Finding the biaxial strain in the (001) plane at which La2MgTiO6 (P2_1/c) has the required band gap

For La2MgTiO6 (P2_1/c), the biaxial strain in the (001) plane that gives a band gap of 3.29 eV, within 0.01 eV, is sought here with PBE in Quantum ESPRESSO 7.5. The accessible settings are limited to -3, -1.5, 0, +1.5 and +3 %, and no intermediate values can be run.

The first run, at 0 %, gives 3.23 eV. A second run at +1.5 % is needed, as the value is too low and one point does not show the direction. It gives 3.16 eV. Next, a linear estimate through the last two runs gives about -1.3 %, so the run is made at -1.5 %, the nearest available. It gives 3.27 eV. A run further on, at -3 %, follows because the last step went the right way but stopped short. It gives 3.29 eV. This is within the tolerance of the target, and the search ends.

The table below gives every run from this study in the order it was carried out.

```
strain (%)  band gap (eV)
0                    3.23
1.5                  3.16
-1.5                 3.27
-3                   3.29
```